# Finding the biaxial strain in its plane at which TaSnS4 (single layer) reaches a target work function

Sought: the biaxial strain in its plane that brings the work function of TaSnS4 (single layer) to 5.620 eV, within 0.009 eV. Each run uses PBEsol in VASP 6.6.1. Only the settings 0, +1, +2 and +3 % are available for calculation, and no values in between can be run.

At 0 %, the first calculation gives 5.503 eV. The first run used the setting at one end of the range, and its result was too low. Only settings on one side remain, so the next run used +1 %, which gave 5.563 eV.

By a straight line through the last two runs, the target lies at about +2.0 %. Taking the nearest setting, +2 %, the result is 5.622 eV. Since the result is within the tolerance, the search ends.